Task: among 8 crystals of space group R-3m, find one with an elastic constant C13 of 20.25 GPa, within 0.90 GPa. The elastic constant C13 is calculated one candidate at a time with PBEsol in Quantum ESPRESSO 7.5. Known from earlier calculations, the mean nearest-neighbour distance values of the candidates are as follows.

```json
[
  {"candidate": "Li4AsCl", "mean nearest-neighbour distance (Å)": 2.4970},
  {"candidate": "B4C3", "mean nearest-neighbour distance (Å)": 1.6125},
  {"candidate": "Ca2AsI", "mean nearest-neighbour distance (Å)": 2.9997},
  {"candidate": "RbBiS2", "mean nearest-neighbour distance (Å)": 2.9515},
  {"candidate": "NaInF2", "mean nearest-neighbour distance (Å)": 2.1861},
  {"candidate": "NaSbN2", "mean nearest-neighbour distance (Å)": 2.2530},
  {"candidate": "K4CdSb2", "mean nearest-neighbour distance (Å)": 3.1499},
  {"candidate": "Ba2PI", "mean nearest-neighbour distance (Å)": 3.2864}
]
```

The choice rests on earlier results for crystals of space group R-3m. There, the elastic constant C13 is mostly lower where the mean nearest-neighbour distance is larger.

A first run on RbBiS2 returns an elastic constant C13 of 27.45 GPa.

Too high. A crystal with a larger mean nearest-neighbour distance comes next: Ba2PI, at 3.2864 Å. It gives 20.14 GPa.

The search ends here, after two runs. This crystal is the one sought.